### Screening of crystals of space group R-3 for a target minimum direct gap

Among 11 crystals of space group R-3, one with a minimum direct gap of 1.22 eV, within 0.10 eV, was sought. The minimum direct gap was calculated for one candidate at a time with VASP 6.6.1 at the HSE06 level. The crystal structures had been relaxed beforehand with r2SCAN. The mean atomic mass was available for every candidate in advance and is tabulated below.

| candidate | mean atomic mass (u) |
|---|---|
| LiNbO3 | 30 |
| La2TiZnO6 | 49 |
| La2ZnNiO6 | 50 |
| KNbO3 | 36 |
| Te | 128 |
| Lu2YAlO6 | 56 |
| CsAlC2O6 | 28 |
| Li2TaNbO6 | 38 |
| NaNbO3 | 33 |
| MnSnO3 | 44 |
| CdSnO3 | 56 |

For crystals of space group R-3, it was found earlier that the minimum direct gap is mostly smaller where the mean atomic mass is higher. This trend is used in selecting candidates. A first calculation for CdSnO3 gave 2.82 eV. The value exceeds the target. Accordingly, Te, whose mean atomic mass is higher at 128 u, was calculated next and yielded 1.27 eV. This crystal is therefore the one that was sought, and the search is ended.